The question for Ti3Nb2V2N7 (R3m) is at which pressure its lattice parameter c reaches 51.92 Å, within 0.05 Å. We answer it with r2SCAN calculations in VASP. The calculations can only be run at the following settings: 0, 5, 10 and 20 GPa.

The first run, at 5 GPa, gives 51.66 Å. As pressure usually shortens the lattice parameters, and the present value is too low, the search moves towards 0 GPa. With this setting we obtain 51.92 Å. With this value inside the tolerance, the search is complete after two runs.